# Search among crystals that contain aluminium for a given transverse speed of sound

Among 11 crystals that contain aluminium, one with a transverse speed of sound of 5.8 km/s (within 0.1 km/s) is sought. Candidates are calculated one after the other with PET-OMAD-S+D3(BJ) in UPET 0.3.1.

The mean atomic mass is already known for every candidate and is listed below.

\begin{tabular}{lr}
\hline
candidate & mean atomic mass (u) \\
\hline
Al2Ga4PN5 (C2) & 36.2 \\
Al5Ga2In3As10 (Pm) & 68.4 \\
Zn3AlGaN4 (Cc) & 38.8 \\
ScAl2GaN4 (R-3m) & 28.1 \\
AlInAsP (Pmm2) & 61.9 \\
Sc3AlN4 (Pm-3m) & 27.2 \\
Zn6AlGa2BN8 (P1) & 37.9 \\
Al5GaP4N2 (Cm) & 29.7 \\
AlGaInAs3 (Cm) & 72.7 \\
Al4Ga3As6N (R3m) & 55.8 \\
Al4AsP3 (P-43m) & 34.5 \\
\hline
\end{tabular}

Earlier results for crystals that contain aluminium indicate that those with a higher mean atomic mass mostly have a lower transverse speed of sound, and the choice was guided by this.

1. A first calculation for Al4AsP3 yields 3.8 km/s.
2. To bring the result up, Sc3AlN4 was tried, having a lower mean atomic mass of 27.2 u. It gives 6.3 km/s.
3. A linear estimate from the last two results places the target near a mean atomic mass of 28.7 u. The closest remaining candidate is ScAl2GaN4, at 28.1 u, which gives 5.8 km/s.

This crystal meets the tolerance and is the one that was looked for.